**Locating a crystal of specified formation energy among crystals of space group Cmmm**

This entry seeks a crystal with a formation energy of -2.782 eV/atom, within 0.100 eV/atom, among 11 crystals of space group Cmmm. Each candidate is calculated in turn with r2SCAN, using GPAW. Earlier calculations give the mean nearest-neighbour distance of every candidate, as set out in the following table.

```
candidate	mean nearest-neighbour distance (Å)
Cu2SnSb	2.93
CsAsCl4	2.63
Zr3HfC2N2	2.30
NbAl3C4	2.15
NbW	2.79
Nb3VO8	2.00
NbAl	2.82
Nb3MoO8	2.00
AgW	2.68
ZrTi3N4	2.14
GaIn3	3.13
```

Earlier results for crystals of space group Cmmm show that those with a larger mean nearest-neighbour distance mostly have a higher formation energy. This guides the choice of candidate.

1. NbAl3C4 is taken first. Its formation energy is 0.144 eV/atom.
2. With the result above the target, Nb3VO8 follows, having a mean nearest-neighbour distance of 2.00 Å, which is smaller. Its result is -2.824 eV/atom.

As the value meets the target of -2.782 eV/atom within the tolerance, the search ends with this crystal.